The search looks for the biaxial strain in the (100) plane that brings the strain normal to the plane of Lu2Si2O7 (C2/m) to -2.1 % within 0.3 %, using PBEsol calculations in the unnamed plane-wave code. Each run must use one of the following settings: -3, -1.5, +1.5 and +3 %.

Starting at +3 %, the result is -2.6 %.

The value is too low, and a crystal that is stretched in a plane usually gets thinner across it. The next setting is therefore -1.5 %, with a result of 1.3 %.

The target is bracketed by -1.5 % and +3 %. A run at +1.5 %, in between, gives -1.3 %.

No setting meets the tolerance. +1.5 % and +3 % are neighbours whose results bracket -2.1 %, and the closer of the two is +3 % at -2.6 %. Linear interpolation places the target near +2.4 %.